Search among crystals that contain nitrogen for a set mean nearest-neighbour distance

Question: which of 9 crystals that contain nitrogen has a mean nearest-neighbour distance of 2.143 Å, within 0.020 Å? The mean nearest-neighbour distance is calculated for one candidate at a time, with r2SCAN in VASP 6.6.1.

Listed below is the mean atomic mass of every candidate, known in advance.

| candidate | structure | mean atomic mass (u) |
|---|---|---|
| YAl5N6 | C2/m | 26 |
| NbMoCN | R3m | 54 |
| Si3Ge2SnN8 | Pm | 33 |
| Hf2NbC2N | P3m1 | 81 |
| Hf2Ta3N5 | Amm2 | 97 |
| Nb5MoC3N3 | P3m1 | 53 |
| Mg4Si3GeN8 | P1 | 23 |
| Ga3P2N | P3m1 | 48 |
| Sc3Al4GaN8 | Cm | 27 |

Choice of candidate uses a trend from earlier results: among crystals that contain nitrogen, those with a higher mean atomic mass mostly have a larger mean nearest-neighbour distance.

Starting with YAl5N6, the mean nearest-neighbour distance comes out at 2.033 Å.

The result lies below the target. The next candidate therefore has a higher mean atomic mass: Ga3P2N, at 48 u, which gives 2.158 Å.

Match found. The search ends with this crystal.